## Finding a crystal with a set minimum direct gap among films that contain silicon

Which of 11 films that contain silicon has a minimum direct gap of 4.394 eV, within 0.100 eV? I calculate the minimum direct gap one candidate at a time with r2SCAN in VASP 6.6.1. Earlier calculations give the mean nearest-neighbour distance of each candidate:

| candidate | crystal structure | film | mean nearest-neighbour distance (Å) |
|---|---|---|---|
| ZnSiN2(100) | Pna2_1 | 7.9 Å | 1.74 |
| Si3C(11-20) | P3m1 | 6.7 Å | 1.97 |
| SiO2(110) | I-42d | 8.8 Å | 1.58 |
| ZnSiAsP(010) | Cc | 7.7 Å | 2.29 |
| SnSiO4(010) | P2_12_12 | 9.8 Å | 1.76 |
| Si2N2O(110) | Cmc2_1 | 4.7 Å | 1.63 |
| MgSiAs2(110) | I-42d | 10.5 Å | 2.39 |
| HfSiO4(110) | I4_1/amd | 7.0 Å | 1.71 |
| CdSiTeC(11-20) | R3m | 5.8 Å | 2.06 |
| BeSiAs2(110) | I-42d | 15.1 Å | 2.27 |
| SiGeO4(100) | Cmmm | 12.3 Å | 1.77 |

Within films that contain silicon, earlier results link a larger mean nearest-neighbour distance to a smaller minimum direct gap in most cases. I let this steer the search.

1. Starting with ZnSiN2(100), I obtain 2.447 eV.
2. Since the value falls short, I move to a smaller mean nearest-neighbour distance and choose SiO2(110) (1.58 Å). The result is 4.354 eV.

This is the crystal I was looking for, so the search ends here.